Calculations with LDA in the unnamed plane-wave code, done one candidate at a time, are used to find which of 11 films with (110) faces has a surface energy of 0.8 J/m² within 0.1 J/m².

Each candidate's mean nearest-neighbour distance, taken from earlier calculations, is shown in the following table.

| candidate | crystal structure | film | mean nearest-neighbour distance (Å) |
|---|---|---|---|
| PbS(110) | rock salt | 10.4 Å | 2.8098 |
| Al2CoNi(110) | P4/mmm | 5.9 Å | 2.3938 |
| RuSi(110) | CsCl type | 10.2 Å | 2.4559 |
| InSb(110) | zinc blende | 18.2 Å | 2.7842 |
| NiPtSi2(110) | Pmc2_1 | 8.8 Å | 2.2782 |
| BN(110) | zinc blende | 7.6 Å | 1.4987 |
| Au(110) | fcc | 11.4 Å | 2.7885 |
| K3Sb(110) | Fm-3m | 17.4 Å | 3.4341 |
| MnZnS2(110) | P4/mmm | 7.3 Å | 2.4175 |
| NiCu2(110) | fluorite | 7.5 Å | 2.2967 |
| FeSi(110) | CsCl type | 17.4 Å | 2.3095 |

In earlier results for films with (110) faces, crystals whose mean nearest-neighbour distance is larger mostly had a lower surface energy. The search follows this rule within the family.

The search opens with Au(110), whose surface energy comes out as 1.5 J/m². Too high a value calls for a larger mean nearest-neighbour distance. The candidate K3Sb(110), with 3.4341 Å, is calculated next and gives 0.3 J/m². The value is below the target. A candidate with a smaller mean nearest-neighbour distance, PbS(110) at 2.8098 Å, gives 0.6 J/m². Search outcome: based on the results so far and the rule that guided the search, the wanted crystal should have a mean nearest-neighbour distance between 2.7885 Å and 2.8098 Å. None of the untried candidates falls in that range. The closest result was that of PbS(110), at 0.6 J/m².